In this search, the setting that changes is the share of Zr replaced by Hf, and the goal is a lattice parameter a of 5.5562 Å for Zr3O (R-3c), within 0.0050 Å. All runs use r2SCAN in VASP. It helps to keep in mind that the calculations cover just 0, 33.3, 50, 83.3 and 100 %, and nothing beyond these settings.

The search opens at 50 %, with a result of 5.6058 Å.

That is too high, and a single run does not show which way to move, so a second run is made at 100 %. It gives 5.5580 Å.

The value now falls within the accepted range around the target, so the search is complete after two runs.